# Matching a prescribed minimum direct gap within crystals of four elements

Calculations with WC in SIESTA 5.4.2, carried out for one candidate at a time, are used to find which of 13 crystals of four elements has a minimum direct gap of 1.09 eV within 0.10 eV. From earlier calculations, the candidates have the following values of mean nearest-neighbour distance.

| candidate | mean nearest-neighbour distance (Å) |
|---|---|
| NaSc2AgO4 (C2/m) | 2.19 |
| AlInAsP (Pmm2) | 2.46 |
| Ba2HfPbO6 (P4/mmm) | 2.26 |
| Li2Mg2CS (P4mm) | 2.22 |
| GaInAsP (Pmm2) | 2.47 |
| BaSrTi2O6 (P4mm) | 2.09 |
| Cs2GeSnBr6 (P4/m) | 2.98 |
| Ba2ZrSnO6 (Fm-3m) | 2.26 |
| Ba2ZnB2O6 (R-3m) | 1.71 |
| Hf2ZnCdO6 (R3) | 2.05 |
| KNaNb2O6 (R3) | 2.07 |
| Lu2ScAlO6 (R3) | 2.01 |
| Al4In2As3P3 (Cm) | 2.43 |

For crystals of four elements, previous results show a smaller minimum direct gap in most cases where the mean nearest-neighbour distance is larger. This relation directs the search.

The initial calculation, for Ba2ZnB2O6, yields 3.73 eV. A result above the target calls for a crystal with a larger mean nearest-neighbour distance. The next candidate, Ba2HfPbO6 (2.26 Å), gives 1.28 eV. Since the result is too high, AlInAsP is chosen next for its larger mean nearest-neighbour distance (2.46 Å). Its calculation yields 1.10 eV. With its result inside the tolerance, this crystal is the one sought, and no further candidates are examined.